Goal: among 13 crystals that contain lead, one with a volume per atom of 11.3 Å³, within 0.9 Å³. Candidates run one by one with MACE-MPA-0 in MACE.

Each candidate with its known mean atomic mass:

```
candidate	mean atomic mass (u)
Hf3SnPb2O9 (P-3m1)	80.84
NbSnPb2S6 (P4/mmm)	81.84
SiPbO3 (R32)	56.66
La5Pb3 (P6_3/mcm)	164.52
ZrNbPb2O6 (Fm-3m)	69.45
TaPb2BiO6 (P4/mmm)	90.03
TaPbAsO6 (P312)	62.12
Cd2Pb2SeS3 (P3m1)	101.80
NbPbO3 (cubic perovskite)	69.62
Li2PbO3 (C2/c)	44.85
HgSnPb4Te6 (P-3m1)	159.47
CsPbF3 (cubic perovskite)	79.42
GeSnPb4 (P3m1)	170.02
```

The choice is guided by earlier results for crystals that contain lead: where the mean atomic mass is higher, the volume per atom is mostly larger.

Start with Hf3SnPb2O9. Its volume per atom is 14.4 Å³.

This is too high, so a crystal with a lower mean atomic mass is taken next: ZrNbPb2O6, whose mean atomic mass is 69.45 u. It gives 14.3 Å³.

To bring the result down, SiPbO3 was tried, having a lower mean atomic mass of 56.66 u. It gives 11.9 Å³.

That meets the target. The search ends with this crystal after three runs.